Looking for the biaxial strain in the (001) plane that puts the density of W2Mo2SeS7 (Pm) at 6.774 g/cm³ to within 0.007 g/cm³, using MACE-MPA-0+D3(BJ) calculations in MACE. The available settings are limited to -1.5, -1, -0.5 and 0 %, and the answer must be sought among these.

First run at 0 %: 6.621 g/cm³. With the value too low and knowing that stretching a crystal usually lowers its density, we step over to -0.5 %. That run gives 6.672 g/cm³. From a straight line through the two latest results, the target should be near -1.50 %. At -1.5 %, the closest option, the result is 6.770 g/cm³. That matches 6.774 g/cm³ within the tolerance. Search finished.